**Hf2SiSnO8 (I-4m2): setting the volume per atom by varying the biaxial strain in the (001) plane**

The aim is to find the biaxial strain in the (001) plane that brings the volume per atom of Hf2SiSnO8 (I-4m2) to 11.9 Å³, with a tolerance of 0.1 Å³. Runs were done with PBE in VASP. Calculations can be carried out at -3, -1.5, 0, +1.5 and +3 % only.

At 0 %, a value of 12.2 Å³ is obtained.

The value so far is too high. Since stretching a crystal usually gives it more volume, the next run uses -3 %, which gives 11.7 Å³.

A linear estimate from the last two runs puts the target at about -1.8 %. The closest setting available, -1.5 %, was used and gives 11.9 Å³.

This falls within the tolerance, so the search is complete after three runs.

A summary of all runs, in the order of execution, is given here.

```
strain (%)  volume per atom (Å³)
0                           12.2
-3                          11.7
-1.5                        11.9
```